The aim here is to find the biaxial strain in the (0001) plane for which ZnSnS2 (R3m) has a band gap of 1.02 eV, within 0.01 eV, using rev-vdW-DF2 calculations in VASP. Runs are limited to -2.4, -1.2, 0, +1.2 and +2.4 %, and no intermediate settings are available.

A first calculation is made at 0 % and gives 0.99 eV. As the result is too low and the direction of change is not yet known, a second calculation follows at -2.4 %. It yields 1.02 eV. This agrees with the target of 1.02 eV within the tolerance, and the search ends after two runs.